## Tuning the lattice parameter c of Ge2Pb5C3 (P3m1) by pressure

Calculations with PBEsol, carried out in VASP 6.6.1, are used to find the pressure that brings the lattice parameter c of Ge2Pb5C3 (P3m1) to 19.069 Å, within 0.020 Å. Calculations are available only at the following settings: 0, 1.5, 3 and 4.5 GPa.

The search begins at 0 GPa, with a result of 19.238 Å. At this point the value is too high. From physics, pressure usually shortens the lattice parameters, so 3 GPa comes next, with a result of 19.001 Å. Drawing a straight line through the two latest results puts the target near 2.1 GPa. At 1.5 GPa, the nearest setting, the result is 19.109 Å. The target of 19.069 Å lies between the results for the neighbouring settings 1.5 GPa and 3 GPa, but neither result is within the tolerance. The closest is 1.5 GPa, with 19.109 Å. A straight line between the two results reaches the target at about 2.1 GPa.